**How the pressure was adjusted to set the density of CuPd (CsCl type)**

The task was to find the pressure that brought the density of CuPd (CsCl type) to 11.932 g/cm³, within 0.040 g/cm³. Each run was an LDA calculation done in GPAW. We could only run calculations at 0, 4, 8, 12 and 16 GPa, so we limited the search to these settings.

We started at 8 GPa and got 11.579 g/cm³. At this point the value was too low. We knew that pressure raises the density, so we chose 16 GPa as the next setting, on the side that this pointed to. It gave 11.936 g/cm³. This was within the tolerance, so the search stopped here.